### How to screen crystals of space group P1 for a target mean nearest-neighbour distance

This search goes through 14 crystals of space group P1 to find one with a mean nearest-neighbour distance of 2.55 Å, within 0.05 Å. The mean nearest-neighbour distance is calculated with LDA in VASP 6.6.1, one candidate at a time.

The following table shows the mean atomic mass of each candidate, known in advance.

| candidate | mean atomic mass (u) |
|---|---|
| Mg5Zn3Te2Se6 | 65 |
| Li4Si3GeO10 | 19 |
| Sr3CaZn2W2O12 | 50 |
| Cs8Mg4Sb3AsI4 | 105 |
| Mg3Zn5Te2Se6 | 71 |
| Ba4Se3S5 | 79 |
| Mg3ZnTeSe3 | 63 |
| Bi2Sb2Te5S | 133 |
| ScAlGa2In2N6 | 44 |
| Bi2Sb2Te5Se | 138 |
| ZrSi2GeN4O2 | 31 |
| Li4SiGe3O10 | 24 |
| Cs2Zn2B2AsP3O16 | 32 |
| K2Li8TaNbO10 | 26 |

For crystals of space group P1, earlier results show a common pattern: when the mean atomic mass is higher, the mean nearest-neighbour distance is mostly larger as well. Let's use that to pick candidates.

We begin with Cs8Mg4Sb3AsI4. Its calculated mean nearest-neighbour distance is 3.12 Å. The value lies above the target. A crystal with a lower mean atomic mass is therefore next: Mg3ZnTeSe3, whose mean atomic mass is 63 u. It gives 2.50 Å. Here we have found the crystal we wanted, after two runs.